## Searching over the pressure for a chosen change in volume per atom of Sn (diamond)

At what pressure does Sn (diamond) get a change in volume per atom of -4.810 %, within 0.200 %? Calculations with PBE in VASP answer that. The available runs are at 0.5, 1, 1.5 and 2 GPa, and computing at any other setting was not possible.

The first run, at 0.5 GPa, gives -1.367 %. With the first run at the end of the range already too high, the search could only move one way. Running 1.5 GPa gave -3.835 %. Linearly, the last two runs point to about 1.90 GPa. I used 2 GPa, the nearest setting, and got -4.936 %. Close enough: the result is within tolerance, and three runs were needed in total.

Below is each run mentioned above, listed in the order it was made.

```
pressure (GPa)  change in volume (%)
0.5                           -1.367
1.5                           -3.835
2                             -4.936
```